## Locating a target surface energy among films that contain indium

Which of 12 films that contain indium has a surface energy of 1.23 J/m², within 0.03 J/m²? The surface energy is calculated with PBEsol in VASP for one candidate at a time.

For each candidate the mean nearest-neighbour distance is already known from earlier work of this kind and appears in the table that follows.

| candidate | crystal structure | film | mean nearest-neighbour distance (Å) |
|---|---|---|---|
| Ga3InSbAs3(010) | Cm | 4.2 Å | 2.46 |
| InCuAgSn(100) | Pmn2_1 | 4.1 Å | 2.61 |
| In2PN(11-20) | P3m1 | 7.6 Å | 2.21 |
| In2SbAs(11-20) | P3m1 | 6.7 Å | 2.67 |
| AlGaInAs3(11-20) | P3m1 | 8.2 Å | 2.47 |
| In3Sb2As(010) | Imm2 | 13.5 Å | 2.70 |
| Sc4InN5(110) | I4/mmm | 6.8 Å | 2.19 |
| In4SbAsP2(010) | Cm | 6.4 Å | 2.58 |
| InAgSn(11-20) | P3m1 | 8.4 Å | 2.83 |
| InNi(10-10) | P6/mmm | 7.5 Å | 2.56 |
| AlIn2As2P(010) | Imm2 | 12.5 Å | 2.49 |
| MgGaInO4(11-20) | R3m | 5.0 Å | 1.94 |

Previous results for films that contain indium show mean nearest-neighbour distance and surface energy mostly moving in opposite directions, those with a larger mean nearest-neighbour distance having a lower surface energy. This guides the selection.

For MgGaInO4(11-20), the first candidate, the calculated surface energy is 1.27 J/m². This is too high, so a crystal with a larger mean nearest-neighbour distance comes next: Sc4InN5(110), with a mean nearest-neighbour distance of 2.19 Å. It gives 1.22 J/m². It is thus the crystal that was looked for.